## Worked example: the pressure at which Ta2O5 (I4/mmm) reaches a given band gap

Worked exercise: using HSE06@PBE in GPAW, determine the pressure for which the band gap of Ta2O5 (I4/mmm) equals 3.459 eV to within 0.007 eV. Before these calculations were made, each structure was relaxed using PBEsol. Runs are available at 0, 2.5, 5 and 7.5 GPa only, so the answer must be sought among these settings.

At 7.5 GPa the calculation gives 3.605 eV. The opening run, at an extreme setting, gave too high a value. That leaves settings on a single side. Next is 2.5 GPa, with a result of 3.503 eV. A linear estimate from the last two runs puts the target at roughly 0.3 GPa. The nearest setting we can use is 0 GPa, and there the result is 3.455 eV. We are within the tolerance, so the search is complete.